# The pressure required for a prescribed density in RuAs2 (Pnnm)

Using UPET at the PET-OMat-S+D3(BJ) level, I search for the pressure that brings the density of RuAs2 (Pnnm) to 8.459 g/cm³, with a tolerance of 0.010 g/cm³. Only the settings 0, 2, 4 and 6 GPa could be computed, so the answer has to be chosen from among them.

A first calculation at 0 GPa results in 8.348 g/cm³. At this point my result was too low. It is known that pressure raises the density, so the next setting I chose was 4 GPa, and it yielded 8.551 g/cm³. Following a straight line through the last two runs, the target should lie near 2.2 GPa. The nearest available setting, 2 GPa, gives 8.452 g/cm³. The result agrees with 8.459 g/cm³ within the tolerance, which concluded the search. In total I made three runs.